We search among 10 crystals that contain aluminium for one with a minimum direct gap of 2.89 eV within 0.20 eV, computing one candidate at a time with PBE in VASP 6.6.1. A relaxation with r2SCAN precedes these calculations and fixes the structures.

The candidates and their known mean atomic mass are:

\begin{tabular}{lrr}
\hline
candidate & structure & mean atomic mass (u) \\
\hline
AlGa3As2P2 & Cm & 55.99 \\
ScAlN2 & Pna2\_1 & 24.99 \\
Sc4AlGaN6 & C2/m & 30.05 \\
AlIn7AsP7 & Pm & 70.15 \\
Sc2AlGaO6 & Cm & 28.26 \\
Al2BN3 & P3m1 & 17.80 \\
Al2GaAs3 & P3m1 & 58.08 \\
NaMgAlSe3 & C2/c & 51.87 \\
Al2O3 & Pna2\_1 & 20.39 \\
AlGa2In3N6 & Cm & 49.58 \\
\hline
\end{tabular}

Among crystals that contain aluminium, a higher mean atomic mass has mostly gone together with a smaller minimum direct gap in earlier results, and the search makes use of this.

We start with AlGa2In3N6. The calculation gives 0.72 eV.

This is too low, so we take a crystal with a lower mean atomic mass next: ScAlN2, whose mean atomic mass is 24.99 u. It gives 3.04 eV.

With 3.04 eV, ScAlN2 reaches the target of 2.89 eV. We stop after two runs.